We search 10 point defects in crystals that contain oxygen for a change in volume per atom of −1.9 %, within 0.2 %, with one HSE06 calculation in the unnamed plane-wave code per candidate. Previously calculated distances to the site's neighbours of the candidates are given in the table below.

| candidate | crystal structure | defect | mean distance to neighbours (Å) |
|---|---|---|---|
| SiSn6O8 | F-43m | Ga-doped, cell of 30 atoms | 1.8721 |
| SiO2 | P4_12_12 | Pt-doped, cell of 24 atoms | 1.8944 |
| Bi2SeO2 | I4/mmm | 25% In | 2.2216 |
| AlCuO2 | P6_3/mmc | Pd-doped, cell of 32 atoms | 1.9866 |
| MgGeO3 | R-3 | 4.17% S | 2.2544 |
| LiO | P6_3/mmc | Mg-doped, cell of 32 atoms | 1.9940 |
| Ba3Nb2O8 | R-3m | 3.12% S | 2.3013 |
| Sr2NbAlO6 | Fm-3m | S-doped, cell of 40 atoms | 2.2662 |
| MgO2 | Pa-3 | Be-doped, cell of 48 atoms | 1.9086 |
| ZnSnO3 | R-3 | Se-doped, cell of 40 atoms | 2.4907 |

Since earlier results for point defects in crystals that contain oxygen show that a larger distance to the site's neighbours mostly goes with a larger change in volume per atom, the choice follows this trend. The first candidate, Pd-doped AlCuO2, gives 0.6 %. The value exceeds the target, so Ga-doped SiSn6O8, with a smaller distance to the site's neighbours of 1.8721 Å, comes next and gives −1.9 %. This result is within tolerance of the target, so this is the crystal sought.